Which of 9 films with (100) faces that contain sulfur has an electron affinity of 3.424 eV, within 0.070 eV? Candidates are calculated one after another with HSE06@PBE in GPAW 26.7.0. Structures relaxed beforehand with PBE were used. Values of band gap already calculated for the candidates are collected in the following table.

```
candidate,crystal structure,film,band gap (eV)
Rb2S3(100),Cmc2_1,3.8 Å,2.5
CsRbGa2S4(100),C2,17.7 Å,3.6
Si2SO3(100),–,"8 Å, S at the surface",1.7
Ge4Se5S3(100),C2,5.1 Å,1.4
Pb2SeS(100),Pmmn,8.6 Å,1.9
AlGaS3(100),C2/m,22.7 Å,2.4
Li3PS4(100),I-42m,14.0 Å,3.1
MgZn2SeS2(100),I-4m2,4.0 Å,3.7
Li3PSe2S2(100),P-42_1m,15.4 Å,2.8
```

For films with (100) faces that contain sulfur, earlier calculations indicate that the electron affinity is mostly smaller where the band gap is larger. Candidates are selected with this in mind.

The search starts with CsRbGa2S4(100), for which 2.205 eV is obtained. Since the value is too low, AlGaS3(100) is calculated next for its smaller band gap of 2.4 eV. The result is 4.332 eV. A straight line through the last two results puts the target at a band gap of about 2.9 eV. Li3PSe2S2(100) comes nearest among those left (2.8 eV) and gives 3.722 eV. A straight line through the last two points meets the target at a band gap of about 3.0 eV. The nearest remaining crystal is Li3PS4(100) (3.1 eV), which gives 3.400 eV. With four runs made in total, this crystal is identified as the one sought.